**A target formation energy among crystals that contain lanthanum**

Which of 13 crystals that contain lanthanum has a formation energy of −1.4406 eV/atom, within 0.1000 eV/atom? We calculate the formation energy for one candidate at a time, with PBEsol in VASP 6.6.1.

For each candidate, earlier calculations provide the mean nearest-neighbour distance. We list these values below.

| candidate | mean nearest-neighbour distance (Å) |
|---|---|
| LaBi2 (Cmmm) | 3.3173 |
| KLaTiBiO6 (F-43m) | 2.1476 |
| La2WO6 (I-42m) | 2.0636 |
| La2Zr2O7 (Cmc2_1) | 2.1165 |
| Li2La2Si3 (Cmcm) | 2.6877 |
| La5Sn3I (P6_3/mcm) | 3.2823 |
| LaNbSn2O6 (Fm-3m) | 2.2138 |
| La4Cu2AgAuSe8 (P2) | 2.5954 |
| LaTaO4 (C2/m) | 1.9991 |
| LaYTi2S6 (Fm-3m) | 2.5074 |
| La2MnSnO6 (C2/m) | 2.1274 |
| LaScAlBiO6 (I-4) | 2.0248 |
| LaGaInCo (Cmmm) | 2.6282 |

Among crystals that contain lanthanum, a larger mean nearest-neighbour distance mostly goes with a higher formation energy, as earlier results show. This guides our next pick. First we calculate LaTaO4. We get −3.2185 eV/atom. The value falls short. We choose Li2La2Si3, whose mean nearest-neighbour distance of 2.6877 Å is larger. The calculation yields −0.6536 eV/atom. A straight line through the two latest results points to a mean nearest-neighbour distance near 2.4764 Å. The remaining candidate closest to this is LaYTi2S6 (2.5074 Å). The calculation yields −1.5094 eV/atom. So this crystal is the one we want. The search ends.